# Density across crystals of space group P4/mmm: search for a target value

The goal is a density of 4.704 g/cm³, with a tolerance of 0.500 g/cm³. We go through 12 crystals of space group P4/mmm one at a time and calculate the density with r2SCAN in VASP.

For all candidates, the mean atomic mass is available beforehand, as listed below.

| candidate | mean atomic mass (u) |
|---|---|
| Pb3Cl | 164.3 |
| Zn2SeS | 60.4 |
| B | 10.8 |
| FePt | 125.5 |
| NbBr3 | 83.2 |
| MnPt | 125.0 |
| RbAgBr2 | 88.3 |
| CuAu | 130.3 |
| HgTe | 164.1 |
| ZrO | 53.6 |
| LiMg | 15.6 |
| CaSnF4 | 39.1 |

For crystals of space group P4/mmm, earlier results indicate that the mean atomic mass and the density mostly rise together. The search therefore picks candidates by their mean atomic mass. The search begins with ZrO. Its density comes out at 5.955 g/cm³. This is too high, so the next candidate has a lower mean atomic mass: CaSnF4, at 39.1 u. It gives 4.361 g/cm³. The search therefore ends with this crystal as the one sought.